### Screening crystals of two elements for a target minimum direct gap

This search covers 11 crystals of two elements. The target is a minimum direct gap of 4.7 eV, within 0.1 eV. r2SCAN+rVV10 calculations in VASP are run for one candidate at a time. Structural relaxation was done separately, using PBEsol. For every candidate, the mean atomic mass is known in advance. It is listed below.

```
candidate  structure  mean atomic mass (u)
ZrO2        P4_2/nmc                    41
MgF2        P4_2/mnm                    21
HfO2        fluorite                    70
HfO2        P4_2/nmc                    70
CsI3            Pnma                   128
TiO2        I4_1/amd                    27
Ge3N4         P6_3/m                    39
GaN         wurtzite                    42
ZnTe        wurtzite                    96
Ga2O3           C2/m                    37
Os2Si3         P-4c2                    93
```

Within crystals of two elements, the mean atomic masses and minimum direct gaps from earlier results mostly move in opposite directions. A higher mean atomic mass thus points to a smaller minimum direct gap. This guides which candidate is tried next.

The first candidate is HfO2 (fluorite). Its minimum direct gap comes out as 4.3 eV.

The target is higher than this result. A candidate with a lower mean atomic mass is therefore chosen. ZrO2, at 41 u, gives 4.7 eV.

This crystal meets the requirement. The search ends after two runs.